**Search over strain along [0001] under uniaxial stress for a target basal-plane lattice thermal conductivity at 300 K of CdAs2O6 (P-31m)**

The task is to find the strain along [0001] under uniaxial stress at which the basal-plane lattice thermal conductivity at 300 K of CdAs2O6 (P-31m) reaches 11.24 W/(m K), within 0.07 W/(m K). This is determined by calculations with PET-OMAD-S in UPET. Only the settings 0, +0.75, +1.5 and +2.25 % can be run.

Run 1 at 0 % gives 11.75 W/(m K). Because the first run was made at an end setting and gave a value above the target, the search can continue on one side only. The next run uses +1.5 % and gives 10.79 W/(m K). A straight line through the last two runs reaches the target at about +0.80 %. The nearest available setting is +0.75 %, which gives 11.25 W/(m K). The deviation from the target is within the tolerance, which ends the search.